To find out which biaxial strain in the (0001) plane brought the band gap of InAlN2 (P3m1) to 1.856 eV (within 0.009 eV), I did a series of calculations in GPAW 26.7.0 with GLLB-SC. Before these runs, the structures had already been relaxed with PBE. The set of settings open to calculation was -2, -1, 0, +1 and +2 %, and nothing else.

My first run was at 0 %. It gave 1.881 eV. This was too high. With only one result I could not tell which way to move, so the second run was at −2 %, giving 1.761 eV. Since the target fell between the values at −2 % and 0 %, I tried −1 %, which lies in between. That gave 1.836 eV. The target of 1.856 eV could not be reached with the available settings. It sat between the results for the adjacent settings −1 % and 0 %, neither of which was within the tolerance. −1 % was the closer one, at 1.836 eV, and linear interpolation suggested about −0.6 %.